### Finding the strain along [1-100] under uniaxial stress that gives Si3Ge5Sn2 (R3m) a chosen density

Here the task is to find the strain along [1-100] under uniaxial stress that brings the density of Si3Ge5Sn2 (R3m) to 4.574 g/cm³, with a tolerance of 0.005 g/cm³. The runs are done with PBE in the unnamed code. My calculations are limited to the following settings: -4.5, -3, -1.5 and 0 %.

To start, I take 0 % and get 4.539 g/cm³.

So far the result is too low, and I know that stretching a crystal usually lowers its density. That points me to -1.5 %. It gives 4.577 g/cm³.

This is close enough to the target of 4.574 g/cm³, and the search ends after two runs.

An interpolation between the runs puts the exact value of 4.574 g/cm³ at about -1.38 %.